We want the pressure at which GaAs (Pa-3) has a lattice parameter a of 6.9463 Å. A deviation of up to 0.0100 Å is acceptable. The calculations use PET-OMat-S in UPET. Only the settings 0, 1, 2 and 4 GPa are available for the calculations.

At 0 GPa, the calculation gives 7.0541 Å. We have a value that is too high. It is known that pressure usually shortens the lattice parameters. That points the search toward 2 GPa. With 2 GPa we obtain 6.9772 Å. The last step went the right way, but not far enough. We continue to 4 GPa. This gives 6.9112 Å. The settings 2 GPa and 4 GPa are neighbours. The target 6.9463 Å lies between their results. Neither result is within the tolerance, however. The closer of the two is 2 GPa, with 6.9772 Å. A straight line between the two results reaches the target at about 2.9 GPa.